At which strain along [100] under uniaxial stress does the band gap of InAlN2 (P-4m2) reach 1.27 eV, within 0.01 eV? Calculations with SOGGA11 in VASP 6.6.1 answer the question. Calculations are available only at 0, +1, +2 and +3 %.

The search begins at 0 %, which gives 1.29 eV. The search began at the end of the range of settings, where the result came out too high. This leaves settings on one side only. With +2 % the calculation gives 1.23 eV.

Drawing a straight line through the last two results puts the target near +0.7 %. The run is made at +1 %, the nearest available setting, and gives 1.26 eV. Since the value is now within the tolerance, no further runs are needed. The search took three runs in all.